At which strain along [1-100] under uniaxial stress does the transverse strain of Zr2Hf3N5 (R-3m) reach -0.3 %, within 0.1 %? Calculations with PET-OMAD-S in UPET answer this. The choice is limited to -2, -1, +1 and +2 %, since these are the only settings at which runs can be made.

Starting at -1 %, the calculation gives 0.3 %. Here the value is too high, and a crystal that is stretched in one direction usually shrinks across it. This points to +2 % as the next setting, which yields -0.6 %.

A linear estimate from the last two results places the target near +1.0 %, so the next run is at +1 %, the closest setting. It gives -0.3 %. This is close enough to the target to fall within the tolerance, and the search finishes with three runs.